## Locating the biaxial strain in the (100) plane at which Al2GaInN4 (P-42m) reached the desired density

For Al2GaInN4 (P-42m), the aim was to find the biaxial strain in the (100) plane at which the density came to 4.924 g/cm³, to within 0.007 g/cm³. This was done by calculations with MACE-MPA-0, using MACE 0.3.16. Only the settings 0, +1.5, +3 and +4.5 % were open to calculation.

A first run was made at +3 %. It gave 4.955 g/cm³. The current result was too high. As stretching a crystal usually lowers its density, the setting was moved to +4.5 %, where the value came out at 4.919 g/cm³. This lay within the tolerance of the target, and the search ended there after two runs. Between the runs, a value of exactly 4.924 g/cm³ was estimated to lie at about +4.29 %.